**Solving for the strain along [11-20] under uniaxial stress at which ZnCdTe2 (R3m) reaches a target volume per atom**

At which strain along [11-20] under uniaxial stress does the volume per atom of ZnCdTe2 (R3m) come to 33.35 Å³, within 0.02 Å³? We answer this with MACE-MPA-0 calculations in MACE 0.3.16. The search is limited to the settings -1, 0, +1 and +2 %.

A run at 0 % comes first. It returns 33.24 Å³. The value so far is too low. We know that stretching a crystal usually gives it more volume. The next setting is therefore +1 %. It gives 33.36 Å³. That lies within the tolerance. The search took two runs.